At which share of B replaced by Al does the bulk modulus of BP (zinc blende) reach 86 GPa, within 4 GPa? We answer this with PBEsol calculations in GPAW 26.7.0. The calculations can be set up for the following settings and no others: 0, 25, 50, 75 and 100 %.

Starting at 25 % gives 137 GPa. Since the value is too high and the direction is unknown, we try 50 %. This gives 116 GPa.

The linear estimate from the last two runs is about 86 %. We use the closest setting, 75 %, and get 100 GPa. The last two runs define a line that meets the target near 97 %. Running at 100 %, the nearest setting, gives 87 GPa. This falls within the tolerance. The search is complete after four runs.